Crystals that contain oxygen screened by effective electron mass

Here 10 crystals that contain oxygen are searched for an effective electron mass of 0.39 mₑ, within 0.02 mₑ. SCAN runs in VASP take them one after another. Structures come from an earlier relaxation with PBEsol.

Known from earlier calculations, the minimum direct gap values of the candidates are as follows.

```
candidate   structure  minimum direct gap (eV)
TiSn2Pb3O9         Pm                    2.577
GeSnO4           P6_3                    3.088
Hf2GeSnO8        Cmmm                    2.539
Li8SnO6           R-3                    4.760
ZrHf3O8          Amm2                    5.019
ScAlO3            R-3                    5.148
SnSiO4          F-43m                    3.621
Y2GaInO6        P-6m2                    3.125
AlBiO3            R3c                    3.291
SiGe2SnO8        Imm2                    2.339
```

Earlier results for crystals that contain oxygen show that a larger minimum direct gap mostly goes with a larger effective electron mass. This guides the choice.

Starting with SnSiO4 gives 0.50 mₑ. To bring the value down, the next candidate has a smaller minimum direct gap: AlBiO3 (3.291 eV). It returns 0.40 mₑ. That matches 0.39 mₑ within the tolerance, so this is the crystal.